Question: which pressure brings the lattice parameter a of V (bcc) to 2.9315 Å, within 0.0050 Å? Method: PET-OMAD-S in UPET. Calculations can be run at 0, 5, 10 and 20 GPa and at no other settings.

Starting at 0 GPa gives a value of 2.9581 Å. A value that is too high calls for a change of setting. It is known that pressure usually shortens the lattice parameters. This points to 10 GPa. With 10 GPa, the value is 2.9028 Å. The last two points, joined by a straight line, meet the target at about 4.8 GPa. The closest setting on offer is 5 GPa. There the value is 2.9290 Å. The search ends here, after three runs. The result is within the tolerance.